Target: a band gap of 2.78 eV, within 0.20 eV, among 15 crystals of three elements. Candidates are calculated sequentially with HSE06 in VASP 6.6.1. Before these calculations, all structures had been relaxed with PBEsol.

The mean atomic mass of each candidate is already known and is listed below.

```
candidate         structure  mean atomic mass (u)
AgInTe2               I-42d                 119.5
Ga2In3Sb5                C2                 109.3
Hf3Si3N8                 Pm                  52.3
KTaO3      cubic perovskite                  53.6
ScInO3                  R32                  41.6
BiSbSe3                  Cc                 113.5
Cs2IF                P4/mbm                 102.9
SiGeO4               I4_1md                  27.5
SiGe6O8              P6_3mc                  39.5
GePbAs2                Fdd2                 107.4
Sc3GaN4                Pmmm                  32.6
Mg4Se3S               P-43m                  45.8
LuGaO3                  R3m                  58.5
TiGeO4                   C2                  30.7
Al2InP3                Imm2                  43.6
```

For crystals of three elements, earlier calculations indicate that a smaller band gap mostly accompanies a higher mean atomic mass. The candidates are ranked accordingly.

The calculation for Hf3Si3N8, the first candidate, yields a band gap of 3.29 eV.

Since the value is too high, LuGaO3 is tried next because of its higher mean atomic mass of 58.5 u. Its result is 2.91 eV.

As this falls within the tolerance, the search ends with this crystal after two runs.